The aim is a band gap of 1.39 eV (within 0.06 eV) among 10 crystals that contain arsenic. AM05 calculations in Quantum ESPRESSO treat one candidate at a time. The structures used here come from relaxations with PBE. The mean atomic mass of each candidate is already known and listed below.

| candidate | mean atomic mass (u) |
|---|---|
| Al4Sb3As (P-43m) | 68.52 |
| AlGaIn8As4P6 (P1) | 75.04 |
| NiAs2O6 (P-31m) | 33.84 |
| Al3Ga2Sb4As (Imm2) | 78.24 |
| In2AsP (P-4m2) | 83.88 |
| RbCa4AsO3 (P-6m2) | 40.97 |
| Li2BiAsO6 (R3) | 39.38 |
| Al4In4Bi3As5 (Imm2) | 98.05 |
| InAs (zinc blende) | 94.87 |
| Al2InAs2P (Imm2) | 58.27 |

The choice of candidates relies on a trend from earlier results for crystals that contain arsenic: a higher mean atomic mass mostly goes with a smaller band gap. First in line is Al3Ga2Sb4As, with a band gap of 0.41 eV. Next is Li2BiAsO6, whose mean atomic mass of 39.38 u is lower. Its result is 1.56 eV. From a straight line through the two latest points, the target lies near a mean atomic mass of 45.12 u. We calculate RbCa4AsO3, at 40.97 u, and obtain 1.41 eV. This identifies the crystal sought, which concludes the search.